# Matching the gap between filled and empty levels of Si3GeO8 (C2/m) to a target value through the share of O replaced by N

At which share of O replaced by N does the gap between filled and empty levels of Si3GeO8 (C2/m) come to 0.644 eV, within 0.030 eV? This is determined with PBEsol in Quantum ESPRESSO. Calculations are available for 0, 4.17, 6.25 and 12.5 % only.

At 6.25 %, the first run yields 0.563 eV. As the result is too low and its dependence on the setting is not yet known, 12.5 % is tried as a second point. It yields 0.182 eV. Linear estimation from the last two results gives about 4.9 %. At 4.17 %, the nearest setting available, 0.632 eV is obtained. This is within the tolerance, and the search is ended.